This search looked for the pressure that brought the lattice parameter a of Co2Pd2IrSi5 (P4mm) to 2.833 Å, within 0.002 Å, using PBEsol calculations in Quantum ESPRESSO. Runs were possible only at 0, 3, 6 and 9 GPa.

The search began at 0 GPa, which gave 2.845 Å. The last value was too high. The next setting, 6 GPa, was taken from the side indicated by the fact that pressure usually shortens the lattice parameters, and the run gave 2.821 Å. A linear estimate from the last two runs put the target at about 3.0 GPa, so the next run was at 3 GPa, the closest setting available. It gave 2.833 Å. This met the target within the tolerance. In all, three runs were made.